The aim was to find the biaxial strain in the (0001) plane at which the band gap of ZnS (R3m) reached 2.771 eV, within 0.005 eV. This was answered with r2SCAN calculations in the unnamed code. Runs were possible only at the following settings: -0.8, 0, +0.8 and +1.6 %.

A first run at 0 % gave 2.762 eV.

Too low so far. One run alone could not show the direction, and a second was made at -0.8 %, with 2.774 eV. This was within the tolerance, and the search ended after two runs.